This search covers 15 crystals that contain nitrogen. The goal is an effective hole mass of 0.488 mₑ, within 0.040 mₑ. Candidates are calculated one at a time with WC in FLEUR. These calculations start from structures relaxed with PBEsol.

For each candidate, the band gap is already known from previous calculations. The table collects them.

<table>
<tr><th>candidate</th><th>structure</th><th>band gap (eV)</th></tr>
<tr><td>YAl2GaN4</td><td>P3m1</td><td>1.839</td></tr>
<tr><td>ScAl3N4</td><td>P3m1</td><td>2.986</td></tr>
<tr><td>Li3N</td><td>P6/mmm</td><td>1.074</td></tr>
<tr><td>GaAl3N4</td><td>P-43m</td><td>3.337</td></tr>
<tr><td>YScAlInN4</td><td>Cm</td><td>1.255</td></tr>
<tr><td>Sc2AlN3</td><td>Imm2</td><td>2.304</td></tr>
<tr><td>InBN2</td><td>P-4m2</td><td>0.766</td></tr>
<tr><td>ScGaInN3</td><td>P3m1</td><td>1.549</td></tr>
<tr><td>ScGaInN3</td><td>Imm2</td><td>1.075</td></tr>
<tr><td>Sc6GaInN8</td><td>C2/m</td><td>0.586</td></tr>
<tr><td>YSc2GaN4</td><td>Pmmm</td><td>0.485</td></tr>
<tr><td>YSc2In2N5</td><td>R-3m</td><td>1.288</td></tr>
<tr><td>ScAlN2</td><td>P4/mmm</td><td>0.615</td></tr>
<tr><td>AlB2PN2</td><td>I-4m2</td><td>0.874</td></tr>
<tr><td>YGaN2</td><td>R-3m</td><td>1.464</td></tr>
</table>

Earlier data on crystals that contain nitrogen help here. In these, the effective hole mass is mostly larger where the band gap is larger. This tells us which candidate to try. The first candidate is ScAl3N4. Its effective hole mass comes out as 1.323 mₑ. The last result is too high. We therefore try YSc2In2N5, whose band gap of 1.288 eV is smaller. This gives 0.414 mₑ. A linear estimate from the last two results points to a band gap near 1.426 eV. The closest remaining candidate is YGaN2 (1.464 eV). The result is 0.679 mₑ. The search ends here without a match. Based on the results so far and the rule that guided the search, the wanted crystal should have a band gap between 1.288 eV and 1.464 eV. None of the untried candidates has a band gap in that range. The closest result was that of YSc2In2N5, with 0.414 mₑ. The search took three runs in total.